**Selecting from films that contain silicon by ionisation energy**

One candidate at a time, the ionisation energy is calculated with PBEsol in GPAW until one of 12 films that contain silicon gives 4.80 eV within 0.10 eV. Band gap of each candidate, from earlier calculations:

| candidate | crystal structure | film | band gap (eV) |
|---|---|---|---|
| CdSiAs2(11-20) | R3m | 8.2 Å | 0.32 |
| Lu2Si2O7(110) | C2/m | 15.9 Å | 4.09 |
| Si3Ge2(110) | C2/m | 7.7 Å, H-capped | 1.40 |
| SiSn(0001) | P6_3/mmc | 6.9 Å, H-capped | 0.70 |
| LaTaSi2O8(100) | I-4m2 | 10.3 Å | 3.03 |
| Si2CN4(100) | Aea2 | 8.3 Å | 3.62 |
| TaSiC2(11-20) | R3m | 6.4 Å | 0.15 |
| Si15P2N18(0001) | – | 7 Å, P at the surface | 1.48 |
| Si4SbN3O2(110) | – | 9 Å, Sb at the surface | 0.67 |
| Si2Ge(11-20) | P-3m1 | 5.8 Å, H-capped | 1.37 |
| SiGeO4(010) | Pc | 14.1 Å | 2.96 |
| SiGe4Sn(100) | Imm2 | 8.2 Å, H-capped | 0.72 |

For films that contain silicon, band gap and ionisation energy have mostly risen together in earlier results: a larger band gap, a higher ionisation energy. Candidates are picked accordingly.

The first candidate, SiSn(0001), gives 4.67 eV. Being below the target, this result points to a crystal with a larger band gap. SiGe4Sn(100), whose band gap is 0.72 eV, gives 4.44 eV. Against the rule of thumb, SiGe4Sn(100) lands further from the target. The band gap alone does not decide the result. A larger band gap should raise the result. Candidate Si2Ge(11-20) (1.37 eV) gives 4.74 eV. The target was 4.80 eV, and this crystal meets it. Search stopped after three runs.